**Worked exercise: searching crystals of four elements for a given elastic constant C33**

The task is to find, among 11 crystals of four elements, a crystal with an elastic constant C33 of 123.4 GPa, within 8.0 GPa. The elastic constant C33 is computed for one candidate after another, using SevenNet-l3i5+D3(BJ) in SevenNet. For each candidate, the formation energy is known from earlier work. We list them here.

| candidate | structure | formation energy (eV/atom) |
|---|---|---|
| ScInCdO4 | R3m | -2.1131 |
| AlGaCu2O4 | P-3m1 | -1.7197 |
| Zn5TeSe2S2 | I-4m2 | -0.6782 |
| LuAlGa2S6 | R3 | -1.1230 |
| Sr2NbAlO6 | P4/mmm | -2.9885 |
| MgZn3HgS5 | R3m | -0.8433 |
| KYI2F2 | R3m | -2.5935 |
| LaYNb2O8 | I-4 | -3.1234 |
| Bi2TeSeS | R3m | -0.3948 |
| Sc2AlInO6 | P-6m2 | -2.8786 |
| CdAg2GeSe4 | I-42m | -0.2434 |

We can use a trend found in earlier results for crystals of four elements. In these crystals, the elastic constant C33 is mostly lower where the formation energy is higher. That guides our choice.

The first candidate is Sc2AlInO6. Its elastic constant C33 comes out as 241.7 GPa. This is too high. So we choose a crystal with a higher formation energy: ScInCdO4, with -2.1131 eV/atom. It gives 221.6 GPa. The result exceeds the target. The next candidate should have a higher formation energy. We take LuAlGa2S6, whose formation energy is -1.1230 eV/atom, and obtain 128.3 GPa. This lies within the tolerance. The search therefore stops at this crystal.